The question is which biaxial strain in the (11-20) plane brings the mean nearest-neighbour distance of Ga2In5As3P4 (R3m) to 2.5586 Å, within 0.0020 Å. Calculations with PET-OMat-S in UPET answer it. The set of possible settings is limited to 0, +1, +2 and +3 %.

First setting: +3 %. Result: 2.5782 Å. The value so far is too high. It is known that stretching a crystal usually moves its atoms apart. This points to +1 %. The run there gave 2.5590 Å. This is within the tolerance. The search ends.